### Crystals of four elements: selection by volume per atom

The aim is to find, among 15 crystals of four elements, one with a volume per atom of 35.1 Å³ to within 0.9 Å³. Candidates are calculated one after another using PBE in VASP 6.6.1. The table below gives the mean atomic mass of each candidate, which is available in advance.

| candidate | mean atomic mass (u) |
|---|---|
| YSc2In2N5 (I4mm) | 47.8 |
| Ca2ScBiO6 (P4/mmm) | 43.0 |
| Ti2CoNiSi2 (Pmn2_1) | 44.9 |
| Sr2LaBiO6 (P4/mmm) | 61.9 |
| Cs2AgSbI6 (P4/mmm) | 125.7 |
| Sm3Dy2Mn3C (P6_3/mcm) | 105.9 |
| AlGaPN (P3m1) | 35.4 |
| ZrHfNb2O8 (Cm) | 48.6 |
| Hf2SiSnO8 (Imm2) | 52.6 |
| Ca2Zn2CdO5 (R3m) | 40.3 |
| Zr2Nb2Mn3Cr5 (P6_3/mmc) | 66.1 |
| CdHgAsI (R3m) | 128.7 |
| La2MgCrO6 (R-3) | 45.0 |
| Y2AlBN4 (Pmm2) | 34.0 |
| ScMn6GaGe5 (P-6m2) | 62.1 |

Guided by earlier results for crystals of four elements, in which a higher mean atomic mass mostly came with a larger volume per atom, the search picks its candidates accordingly. Calculation begins with Y2AlBN4, which gives 12.6 Å³. Too low a result leads to Sm3Dy2Mn3C, a candidate with a higher mean atomic mass (105.9 u). The calculation gives 23.6 Å³. This is too low, so a crystal with a higher mean atomic mass comes next: CdHgAsI, whose mean atomic mass is 128.7 u. It gives 35.3 Å³. This crystal is therefore the one sought, and the search ends.